We seek the pressure at which Na2S (antifluorite) attains a band gap of 4.111 eV, within 0.030 eV, using HSE06 calculations in VASP 6.6.1. All structures had been relaxed beforehand at the PBEsol level. Calculations are, however, available only at 0, 1.5, 3 and 6 GPa, so the answer must be drawn from these settings alone.

We begin at 0 GPa, which gives 3.539 eV.

1.5 GPa is taken next, because the first run, made at the outermost setting, returned a value that was too low and so left only one direction open. The value at 1.5 GPa is 3.714 eV.

On a linear estimate, the target should be met at approximately 4.9 GPa. The closest setting on offer is 6 GPa, and there the result is 4.126 eV.

The target of 4.111 eV is thereby met to within the tolerance, and the search stops here.

For reference, every run is gathered in the following table, arranged in the order in which it was made.

```
pressure (GPa)	band gap (eV)
0	3.539
1.5	3.714
6	4.126
```